Which of 12 crystals of two elements has a density of 5.553 g/cm³, within 0.200 g/cm³, was determined by calculating the density of the candidates one by one with PBE in VASP.

Values of the mean atomic mass, available for all candidates beforehand, are collected below.

```
candidate  structure  mean atomic mass (u)
BeSe2           Cmmm                    56
ZnS7             R3m                    36
ZrB2            Pmmn                    38
HgSb2         I4/mmm                   148
Sn3Te         P4/mmm                   121
In3P            Cmmm                    94
Sc2Pb         P6/mmm                    99
CaB2          P6/mmm                    21
Sn5C            P3m1                   101
MgS               P1                    28
Al3P2           R-3m                    29
Ge4I            R-3m                    83
```

The choice of the next candidate was based on earlier results for crystals of two elements, according to which a higher mean atomic mass is mostly accompanied by a higher density.

The search was started with ZnS7, giving 2.237 g/cm³.

As the value was too low, Sn5C was taken next because of its higher mean atomic mass of 101 u. A value of 5.662 g/cm³ was obtained.

This crystal is therefore the one that was sought, and the search was ended.